### Biaxial strain in the (0001) plane as a control parameter for the density of states near the Fermi level of TaS2 (R3m)

At which biaxial strain in the (0001) plane does the density of states near the Fermi level of TaS2 (R3m) reach 0.734 states/eV per atom, within 0.004 states/eV per atom? This section answers the question with r2SCAN+rVV10 calculations in VASP 6.6.1. Calculations are available only at -2, -1, 0, +1 and +2 %.

Beginning at 0 %, the calculation returns 0.748 states/eV per atom. The value exceeds the target, but one run alone does not reveal the direction to go. A second run at -2 % gives 0.710 states/eV per atom. A straight line through the last two runs reaches the target at about -0.7 %. The nearest available setting is -1 %, which gives 0.726 states/eV per atom. Between -1 % and 0 % no further setting is available, and neither of their results lies within the tolerance of the target value. The target, 0.734 states/eV per atom, would be reached at about -0.6 % on a straight line between them. The closest result is that of -1 %, 0.726 states/eV per atom.